### A screen of crystals that contain germanium by band gap

Which of 10 crystals that contain germanium has a band gap of 0.92 eV, within 0.10 eV? This is answered by calculating the band gap of one candidate at a time, with PBEsol in GPAW. The calculations use structures that had first been relaxed with PBE.

For every candidate, the mean atomic mass is already known. It is given in the following table.

```
candidate  structure  mean atomic mass (u)
GaIn10Ge          C2                 107.5
GePb           I-4m2                 139.9
GeSn3O8           P3                  46.4
Hf3GeO8        P-43m                  61.3
SiGe4SnN8       C2/m                  39.2
GeO2           Fd-3m                  34.9
HfGeO4         P-4m2                  52.5
GeSnN2          Ima2                  54.8
ZrGeO4          Cmmm                  38.0
Si5Ge7          P3m1                  54.1
```

Within crystals that contain germanium, previous results show an opposite trend between the two properties: as the mean atomic mass increases, the band gap mostly decreases. The next candidate is chosen with this in mind.

1. The first candidate is SiGe4SnN8, and its band gap comes out as 1.19 eV.
2. That is above the target. The next candidate therefore has a higher mean atomic mass: GeSn3O8, at 46.4 u, which gives 2.03 eV.
3. The result for GeSn3O8 moved away from the target, against the rule of thumb. So the mean atomic mass is not all that counts, and the search continues. To bring the result down, the search picks a crystal with a higher mean atomic mass: GeSnN2 (54.8 u). It gives 0.74 eV.
4. Drawing a straight line through the last two points gives a mean atomic mass of roughly 53.6 u for the target, and the nearest remaining candidate, Si5Ge7 (54.1 u), yields 0.51 eV.
5. Against the rule of thumb, the result moved away from the target with Si5Ge7. The mean atomic mass does not account for everything, so the search goes on. To bring the result up, the search picks a crystal with a lower mean atomic mass: HfGeO4 (52.5 u). It gives 0.91 eV.

With this result the search is complete. It took five runs in total.